At which biaxial strain in the (100) plane does the volume per atom of ZnAlGaO4 (Imma) reach 10.50 Å³, to within 0.03 Å³? Calculations with PET-OMat-S+D3(BJ) in UPET are used to find out. A run may be requested at 0, +1.5, +3 and +4.5 %, but not at any other setting.

We begin at 0 %, which gives 10.09 Å³. As things stand the result is too low. We know that stretching a crystal usually gives it more volume, and this points towards +1.5 %. That setting gives 10.30 Å³. From the last two runs, a linear estimate places the target near +2.9 %. The run at +3 %, the nearest available, yields 10.52 Å³. Since this is close enough to 10.50 Å³, the search ends at this point.